The task is to find the biaxial strain in the (001) plane that brings the mean nearest-neighbour distance of BaPtSi3 (I4mm) to 2.619 Å, within 0.002 Å. Calculations with WC in Quantum ESPRESSO 7.5 answer it. We restrict the search to -4.5, -3, -1.5 and 0 %, since the setup allows runs at these settings only.

We begin with a run at 0 %, which gives 2.636 Å. The result so far is too high. Since stretching a crystal usually moves its atoms apart, the search moves to -1.5 %, which gives 2.620 Å. This falls within the tolerance, which completes the search in two runs.